It is asked at which biaxial strain in the (001) plane the basal-plane Drude plasma energy of Ti2Ag (I4/mmm) reaches 3.539 eV, within 0.030 eV. The question is answered by calculations with PBEsol in GPAW. The settings open to calculation are restricted to -1.5, 0, +1.5 and +3 %.

The search is begun at 0 %, where 3.677 eV is obtained. The result lies above the target, and one run does not indicate the direction of change. A second run is therefore made at -1.5 %, giving 3.929 eV. From a straight line through the two most recent results, the target is expected at about +0.8 %. At +1.5 %, the closest setting available, 3.538 eV is obtained. Since this falls within the tolerance, the search is complete, three runs having been made.